For PbTe (rock salt), we look for the share of Pb replaced by Sn at which the lattice parameter a comes to 6.36 Å, allowing a deviation of 0.01 Å. Each run uses PBEsol in VASP. Calculations are available only at the following settings: 0, 25, 50, 75 and 100 %.

A first calculation at 25 % returns 6.40 Å. So far the value is above the target. A second point at 75 % gives 6.32 Å.

Fitting a straight line to the last two results puts the target at roughly 50 %. Running at 50 %, the nearest setting, gives 6.36 Å. With 6.36 Å at 50 %, the target is met. In total, three runs were needed.